We search 12 cobalt-doped crystals for one with a maximum gap near the Fermi level of 0.573 eV (to within 0.050 eV), calculating candidates one by one with r2SCAN in the unnamed code.

Earlier calculations provide the following changes in volume per atom for the candidates.

```
candidate   crystal structure                      defect  change in volume (%)
GaP               zinc blende  Co-doped, cell of 54 atoms                 -0.63
CuBC4N4                 P-43m  Co-doped, cell of 40 atoms                 -0.29
GeO2                   rutile  Co-doped, cell of 24 atoms                 -0.87
ZnO                  wurtzite  Co-doped, cell of 48 atoms                  0.01
MgMnCr4Se8              F-43m  Co-doped, cell of 28 atoms                 -1.46
LiTaO3                    R3c  Co-doped, cell of 40 atoms                 -1.31
AlAgO2               P6_3/mmc  Co-doped, cell of 32 atoms                 -0.19
ZnAl2O4                spinel  Co-doped, cell of 28 atoms                  0.13
KFeSe2                   C2/c  Co-doped, cell of 32 atoms                 -0.55
InCuO2                   R-3m  Co-doped, cell of 28 atoms                 -2.83
Cu2ZnSnS4                 I-4  Co-doped, cell of 32 atoms                 -0.58
AlCuO2               P6_3/mmc  Co-doped, cell of 32 atoms                 -0.20
```

Earlier results for cobalt-doped crystals show that those with a larger change in volume per atom mostly have a larger maximum gap near the Fermi level, which guides our choice among them.

1. Starting with Co-doped GeO2, we obtain a maximum gap near the Fermi level of 0.501 eV.
2. The value is too low, and Co-doped GaP, having a larger change in volume per atom of -0.63 %, is therefore examined. It gives 0.531 eV.

That matches the target of 0.573 eV, so this is the crystal sought.